PBE calculations in VASP are used to find at which strain along [001] under uniaxial stress the uniaxial stress of TaPt4MoSi6 (Pm) equals -2.73 GPa, within 0.40 GPa. The accessible settings are limited to -1.6, -0.8, +0.8 and +1.6 %, and no intermediate values can be run.

At -0.8 %, the first run gives -1.98 GPa. So far the result is too high, and more stretching needs more tensile stress. This points to -1.6 % as the next setting, which yields -4.05 GPa. Between the neighbouring settings -1.6 % and -0.8 % lies the target of -2.73 GPa, but neither result is within the tolerance. The nearest result belongs to -0.8 %, at -1.98 GPa. Interpolating linearly between the two gives about -1.09 % as the point where the target would be reached.